### Target minimum direct gap within a set of crystals that contain sulfur

This report tracks a search among 14 crystals that contain sulfur for a minimum direct gap of 1.35 eV within 0.06 eV, using HSE03 in VASP, one candidate per run. The crystal structures were relaxed beforehand with PBE.

Known mean atomic masses of the candidates:

\begin{tabular}{lr}
\hline
candidate & mean atomic mass (u) \\
\hline
Na3PSe2S2 (Fmm2) & 40.3 \\
Na4SeS (Amm2) & 33.8 \\
Mg3TeSeS (P3m1) & 51.9 \\
Pb3Te2S (P-3m1) & 151.5 \\
GeSnS2 (Cm) & 63.9 \\
Mg2Cd2SeS3 (Cmmm) & 56.1 \\
Sc2CS (P3m1) & 33.5 \\
NaBiS2 (Fdd2) & 74.0 \\
AlAgSeS (Cc) & 61.5 \\
ZnSO4 (Pnma) & 26.9 \\
Mg6TeSe2S3 (P3m1) & 44.0 \\
Ge2TeS (Cm) & 76.2 \\
HfS2 (Pa-3) & 80.9 \\
CuBiS2 (Pnma) & 84.2 \\
\hline
\end{tabular}

Earlier results show that for crystals that contain sulfur the mean atomic mass and the minimum direct gap mostly move in opposite directions: a higher mean atomic mass, a smaller minimum direct gap. The choice follows this rule. The first calculation, for AlAgSeS, gives 2.34 eV. Too high. We move to a higher mean atomic mass and take CuBiS2 (84.2 u), which gives 1.22 eV. A straight line through the last two results puts the target at a mean atomic mass of about 81.6 u. Of the remaining candidates, HfS2 comes nearest (80.9 u) and gives 1.32 eV. This is the crystal that was looked for, and the search ends.